The question here is which of 14 crystals that contain phosphorus reaches a band gap of 0.55 eV, give or take 0.06 eV. We calculated the band gap one candidate at a time, using HSEsol in VASP. The structures we used were relaxed beforehand with a different method, PBE. The known mean atomic mass values of the candidates are these:

\begin{tabular}{lrr}
\hline
candidate & structure & mean atomic mass (u) \\
\hline
Ga4Sb2AsP & Pm & 78.54 \\
AlPO4 & I-4 & 20.33 \\
Al12SbAs9P2 & Pm & 49.24 \\
B2PN & P-4m2 & 16.65 \\
AlGa3As2P2 & Cm & 55.99 \\
Al4SbAs2P & R3m & 51.31 \\
Ga2SbP & P-4m2 & 73.05 \\
Ga2SbP & P3m1 & 73.05 \\
AlGaInB3P3N3 & P3 & 31.57 \\
ZnSnP2 & I-42d & 61.51 \\
Al2SbP & R3m & 51.67 \\
Ga4Sb2AsP & P-42m & 78.54 \\
Al5As4P & R3m & 46.56 \\
AlInAsP & Pmm2 & 61.92 \\
\hline
\end{tabular}

Previous results for crystals that contain phosphorus suggest that the mean atomic mass and the band gap tend to move in opposite directions: a higher mean atomic mass mostly means a smaller band gap. We let this guide our choice.

The first candidate is AlInAsP, and its band gap comes out as 1.18 eV. This is too high, so next we tried a crystal with a higher mean atomic mass: Ga2SbP (P-4m2), whose mean atomic mass is 73.05 u. It gives 0.64 eV. This is higher than we want, so we went to Ga4Sb2AsP (Pm), whose mean atomic mass of 78.54 u is higher. We get 0.56 eV. Since this is within the tolerance of the target, we can stop here.